Finding a crystal with a chosen formation energy among crystals that contain selenium

This section searches 11 crystals that contain selenium for a formation energy of -1.2617 eV/atom, with a tolerance of 0.0400 eV/atom. The formation energy is calculated for each candidate in turn, with PET-MAD-S 1.6+D3(BJ) in UPET 0.3.1.

For each candidate, the volume per atom is already known from earlier calculations:

```json
[
  {"candidate": "Al4TeSe2S", "structure": "P3m1", "volume per atom (Å³)": 25.4},
  {"candidate": "TiSn3Se4S4", "structure": "P3m1", "volume per atom (Å³)": 23.5},
  {"candidate": "MgBeSe2", "structure": "P3m1", "volume per atom (Å³)": 21.2},
  {"candidate": "Ga2In2TeSe3", "structure": "Pm", "volume per atom (Å³)": 28.3},
  {"candidate": "SbAsTe2Se", "structure": "Cm", "volume per atom (Å³)": 28.6},
  {"candidate": "Cd3SeS2", "structure": "R3", "volume per atom (Å³)": 26.0},
  {"candidate": "Cd2TeSe", "structure": "P-4m2", "volume per atom (Å³)": 31.4},
  {"candidate": "GaIn3Se2S2", "structure": "P3m1", "volume per atom (Å³)": 26.5},
  {"candidate": "Al2Se2BrCl", "structure": "Pmm2", "volume per atom (Å³)": 22.5},
  {"candidate": "BiAsTe2Se", "structure": "R3m", "volume per atom (Å³)": 29.6},
  {"candidate": "MgCdSeS", "structure": "P3m1", "volume per atom (Å³)": 25.3}
]
```

Earlier results for crystals that contain selenium show that those with a larger volume per atom mostly have a higher formation energy. This guides the choice of the next candidate. The search starts with SbAsTe2Se, whose formation energy comes out as -0.1154 eV/atom. That is too high, so a crystal with a smaller volume per atom comes next: Al2Se2BrCl, whose volume per atom is 22.5 Å³. It gives -1.2436 eV/atom. That matches the target of -1.2617 eV/atom, and the search stops with this crystal.